### Search over biaxial strain in the (110) plane for a chosen density in MgAg2SnSe4 (I-42m)

Search over the biaxial strain in the (110) plane for MgAg2SnSe4 (I-42m), target density 5.143 g/cm³, tolerance 0.008 g/cm³. Method HSE06, program VASP 6.6.1. Only the following settings are open for runs: -1.5, -0.75, 0, +0.75 and +1.5 %.

Run 1, at +1.5 %, gives 4.998 g/cm³.
With the value too low, 0 % is taken next, since stretching a crystal usually lowers its density. Obtained: 5.079 g/cm³.
A linear estimate gives about -1.19 %. Run at -1.5 %, nearest possible: 5.159 g/cm³.
Since the target falls between the results at -1.5 % and 0 %, the next run is at -0.75 %. It gives 5.119 g/cm³.
The target 5.143 g/cm³ falls between the results of the neighbouring settings -1.5 % and -0.75 %. Neither is within tolerance. Best available: -1.5 %, 5.159 g/cm³. By linear interpolation the target would be reached near -1.20 %.